Target: a basal-plane lattice thermal conductivity at 300 K of 9.88 W/(m K) for LiBeAs (P4/nmm), within 0.50 W/(m K). Setting to vary: biaxial strain in the (100) plane. Each value is calculated with PBEsol in VASP. Only -3, -1.5, 0, +1.5 and +3 % can be used as settings.

We start at 0 %. The result is 12.41 W/(m K). The value is too high. We do not yet know the direction, so we try −3 %. This gives 18.45 W/(m K). From the last two runs, a linear estimate gives about +1.3 %. The closest setting we can use is +1.5 %. This gives 9.59 W/(m K). That is close enough to 9.88 W/(m K). We stop here.